To find a Debye temperature of 492 K within 20 K among 13 crystals that contain tantalum, we calculated the candidates one at a time with PET-MAD-S 1.6 in UPET.

From earlier calculations, the candidates have the following values of mean nearest-neighbour distance:

```
candidate	mean nearest-neighbour distance (Å)
Zr2TaC2N (I4/mmm)	2.2426
Mg2TaN3 (C2/m)	2.1314
TaW2CN2 (P-6m2)	2.2015
TaSi4C5 (Imm2)	1.9122
TaAs2 (I4/mmm)	2.7373
TaNb5Bi6 (Cm)	2.8705
Ta4VCN4 (Cm)	2.1707
Ta3W5 (Im-3m)	2.7844
ZrTaV4 (Pmma)	2.6552
HfTa2N3 (P-3m1)	2.2084
Ta2Nb3P5 (R-3m)	2.4880
Ta3VB4 (Cm)	2.1060
Ta2CS (P6_3/mmc)	2.3039
```

For crystals that contain tantalum, earlier results point to a rule: a larger mean nearest-neighbour distance usually means a lower Debye temperature. That guides the choice of candidates.

We start with Ta3W5, which gives 276 K. The result is below the target, so the next candidate should have a smaller mean nearest-neighbour distance. Ta2CS, with 2.3039 Å, comes out at 398 K. A straight line through the last two results puts the target at a mean nearest-neighbour distance of about 1.9337 Å. Of the crystals left, TaSi4C5 comes nearest (1.9122 Å) and gives 721 K. From the last two results, a straight line suggests a mean nearest-neighbour distance of roughly 2.1899 Å. We try TaW2CN2 (2.2015 Å), the nearest remaining, and get 500 K. This crystal is the one we were after, and the search ends.